The task is to find, among 11 crystals of space group Cc that contain sulfur, one whose minimum direct gap equals 4.1 eV within 0.1 eV. Each candidate is calculated in turn with GPAW at the GLLB-SC level. Prior to these calculations, all structures were relaxed using PBEsol. The candidates are listed below together with their known mean atomic mass.

\begin{tabular}{lr}
\hline
candidate & mean atomic mass (u) \\
\hline
Cd4SiS6 & 60.92 \\
GaCuSeS & 61.08 \\
BaSeS & 82.79 \\
SiS2 & 30.74 \\
Na2In2GeS6 & 49.15 \\
In2S3 & 65.16 \\
Al2S3 & 30.03 \\
Sr2SeSO2 & 53.04 \\
Cu2GeS3 & 49.32 \\
Ga2SeS2 & 56.51 \\
Si2CSO & 23.25 \\
\hline
\end{tabular}

For crystals of space group Cc that contain sulfur, a smaller minimum direct gap has mostly been found together with a higher mean atomic mass in earlier results, and candidates are chosen on this basis.

The first candidate is SiS2, and its minimum direct gap comes out as 4.7 eV. Too high a value calls for a higher mean atomic mass, and Cu2GeS3, with 49.32 u, is calculated next, yielding 0.9 eV. Too low a value calls for a lower mean atomic mass, and Na2In2GeS6, with 49.15 u, is calculated next, yielding 4.0 eV. The search is ended here, since this crystal is the one sought. It was found after three runs.